This search goes through 10 films that contain arsenic looking for an electron affinity of 4.519 eV (tolerance 0.050 eV). Each candidate is calculated on its own, using PBE in the unnamed code. The table below gives the band gap of each candidate, taken from earlier calculations.

| candidate | crystal structure | film | band gap (eV) |
|---|---|---|---|
| Ga5In10As11P4(11-20) | – | 11 Å, P at the surface | 0.672 |
| GaInAsN(11-20) | R3m | 7.6 Å | 0.506 |
| Ga2InAs3(010) | Imm2 | 6.2 Å | 0.239 |
| In4CdAs4S(11-20) | R3m | 8.7 Å | 0.881 |
| In4SbAs3(11-20) | P3m1 | 4.4 Å | 1.680 |
| Ga2AsN(11-20) | R3m | 3.6 Å | 1.900 |
| Ga3As2P(100) | I-4m2 | 8.0 Å | 1.108 |
| Al2GaAsP2(010) | Imm2 | 5.9 Å | 0.345 |
| AlGaInAs3(010) | Imm2 | 8.3 Å | 1.077 |
| In5AsP4(11-20) | R3m | 6.4 Å | 0.705 |

The choice is guided by earlier results for films that contain arsenic, where a larger band gap mostly came with a smaller electron affinity. First candidate: In5AsP4(11-20), with an electron affinity of 4.453 eV. That falls short. Trying a smaller band gap with GaInAsN(11-20) (0.506 eV) gives 4.525 eV. This one fits 4.519 eV within the tolerance, so the search ends here after two runs.